The search described below seeks the biaxial strain in the (001) plane at which TiO2 (C2/m) has a strain normal to the plane of −1.96 %, within 0.30 %, with every run done with PBEsol in VASP 6.6.1. Runs are available at -3, -1.5, +1.5 and +3 % and at no other settings, which means the setting in question can only be one of these.

The initial run is made at +1.5 % and gives −1.08 %.

It is known that a crystal that is stretched in a plane usually gets thinner across it. With the current value too high, this pointed the search toward +3 %, and the run there gave −2.07 %.

This satisfies the tolerance, and the search is complete.

By interpolation between the runs, exactly −1.96 % would fall at about +2.83 %.